Search among point defects in crystals that contain copper for a given maximum gap near the Fermi level

Which of 8 point defects in crystals that contain copper has a maximum gap near the Fermi level of 0.34 eV, within 0.02 eV? The maximum gap near the Fermi level is calculated for one candidate at a time with r2SCAN+SOC in the unnamed plane-wave code. For each candidate, the change in volume per atom has already been calculated. The values are as follows.

```json
[
  {"candidate": "GaCuSe2", "crystal structure": "I-42d", "defect": "25% Cd", "change in volume (%)": 6.899},
  {"candidate": "CuAg2PSe4", "crystal structure": "I-4", "defect": "Ge-doped, cell of 40 atoms", "change in volume (%)": 0.572},
  {"candidate": "Cu2HgGeS4", "crystal structure": "Pmn2_1", "defect": "In-doped, cell of 32 atoms", "change in volume (%)": 1.785},
  {"candidate": "GaCuO2", "crystal structure": "Pna2_1", "defect": "12.5% Al", "change in volume (%)": -0.823},
  {"candidate": "CuInS2", "crystal structure": "I-42d", "defect": "10% Cd", "change in volume (%)": 2.675},
  {"candidate": "Cu2ZnSnSe4", "crystal structure": "I-42m", "defect": "Ga-doped, cell of 40 atoms", "change in volume (%)": 2.003},
  {"candidate": "CdCu2GeS4", "crystal structure": "Pmn2_1", "defect": "Ga-doped, cell of 32 atoms", "change in volume (%)": 0.092},
  {"candidate": "Cu2ZnSnS4", "crystal structure": "I-4", "defect": "Se-doped, cell of 40 atoms", "change in volume (%)": -0.056}
]
```

The choice is guided by earlier results for point defects in crystals that contain copper, in which a larger change in volume per atom is mostly accompanied by a smaller maximum gap near the Fermi level.

The search begins with Ga-doped CdCu2GeS4, which gives 0.92 eV.

The value lies above the target, so CuInS2 with 10% Cd, whose change in volume per atom of 2.675 % is larger, is calculated next, giving 0.23 eV.

A straight line through the last two results puts the target at a change in volume per atom of about 2.263 %. Of the candidates left, Ga-doped Cu2ZnSnSe4 comes nearest (2.003 %), and it gives 0.34 eV.

This crystal meets the target within the tolerance and is the one sought, found after three runs.